My aim was to find the pressure for which the mean nearest-neighbour distance of W2SO9 (Cmmm) comes to 1.812 Å with an accuracy of 0.001 Å. I did this with BLYP in SIESTA. Runs were possible only at 0, 1.5, 3 and 6 GPa, so I had to choose from these values.

For a starting point I chose 0 GPa. This gave 1.820 Å.

The value so far was too high. Since pressure usually brings the atoms closer together, I moved to 1.5 GPa, which gave 1.812 Å.

That is close enough to the target of 1.812 Å, and the search ended after two runs.